We want to know at which biaxial strain in the (0001) plane the mean nearest-neighbour distance of WTe2 (P6_3/mmc) comes to 2.7284 Å, give or take 0.0009 Å. The calculations were done with rev-vdW-DF2 in VASP. I should say that runs are possible at -1.5, -0.75, 0, +0.75 and +1.5 % and at nothing in between.

The first setting tried was 0 %, and it gave 2.7367 Å.
The value so far is too high. Since stretching a crystal usually moves its atoms apart, the next setting belongs on the side that corrects this, so I tried −0.75 %, which gives 2.7324 Å.
A linear estimate from the last two runs gives about −1.45 %. The next run was therefore at −1.5 %, the nearest available setting, with a result of 2.7283 Å.
That meets the target within the tolerance, so there was no need to go further. In all, the search used three runs.